Which biaxial strain in the (001) plane gives MgGeN2 (Pna2_1) a volume per atom of 11.52 Å³? A deviation of up to 0.02 Å³ is accepted. The volume per atom is calculated with PBEsol in VASP 6.6.1. The choice of setting is limited to -1.5, -0.75, 0, +0.75 and +1.5 %.

The first run, at 0 %, gives 11.77 Å³. Current value: too high. Because stretching a crystal usually gives it more volume, we move to -0.75 %. Result: 11.65 Å³. Assuming a straight line through the last two runs, the target falls at about -1.56 %. The nearest setting, -1.5 %, gives 11.53 Å³. This is within the tolerance. The search ends.

All runs described above appear below, in order.

```
strain (%)  volume per atom (Å³)
0                          11.77
-0.75                      11.65
-1.5                       11.53
```